Using PET-MAD-S 1.6 in UPET 0.3.1, we look for the biaxial strain in the (001) plane that brings the density of HfTa2Nb4N7 (Cm) to 10.995 g/cm³, within 0.010 g/cm³. The set of possible runs is fixed: -0.5, 0, +0.5 and +1 %.

We start at 0 %, which gives 10.934 g/cm³. So far the result is too low, and we know that stretching a crystal usually lowers its density. That points to -0.5 % as the next setting. It gives 11.000 g/cm³.

That is within the tolerance, and the search is complete. Between the runs, the value would be exactly 10.995 g/cm³ at about -0.462 %, by interpolation.